Crystals of two elements: selection of a crystal with a given mean nearest-neighbour distance

Among 12 crystals of two elements, a crystal with a mean nearest-neighbour distance of 2.452 Å ± 0.040 Å is sought. Candidates are calculated one after another using VASP 6.6.1 at the N12-SX level.

The candidates and their previously known mean atomic masses are as follows.

\begin{tabular}{lr}
\hline
candidate & mean atomic mass (u) \\
\hline
ZnTe (rock salt) & 96.49 \\
HgSe (zinc blende) & 139.78 \\
PbSe (zinc blende) & 143.09 \\
TiTa (CsCl type) & 114.41 \\
TiO2 (rutile) & 26.62 \\
WO3 (P4/nmm) & 57.96 \\
InTe (rock salt) & 121.21 \\
ZnSe (zinc blende) & 72.18 \\
TaP (WC type) & 105.96 \\
AlTe (rock salt) & 77.29 \\
Al2Ru (Fddd) & 51.68 \\
GaAs (zinc blende) & 72.32 \\
\hline
\end{tabular}

In earlier results for crystals of two elements, the mean atomic mass and the mean nearest-neighbour distance mostly rise together: a higher mean atomic mass goes with a larger mean nearest-neighbour distance. This trend is used in selecting the next candidate.

The search begins with TaP, giving 2.531 Å.

Since the value was above the target, ZnTe was tried next, with a lower mean atomic mass of 96.49 u. The result was 2.839 Å.

This step, with ZnTe, went the wrong way despite the rule of thumb, and the mean atomic mass alone clearly does not settle the matter. The search is continued. As the last result is too high, WO3, with a lower mean atomic mass (57.96 u), was calculated next and gave 1.829 Å.

Joining the last two results by a straight line, the target corresponds to a mean atomic mass of approximately 81.73 u. The calculation for AlTe, the nearest remaining candidate at 77.29 u, gave 2.874 Å.

A linear estimate from the last two points places the target near a mean atomic mass of 69.48 u. The closest remaining candidate is ZnSe, at 72.18 u, which yielded 2.457 Å.

This crystal reproduces 2.452 Å within the tolerance and is therefore the one that was looked for.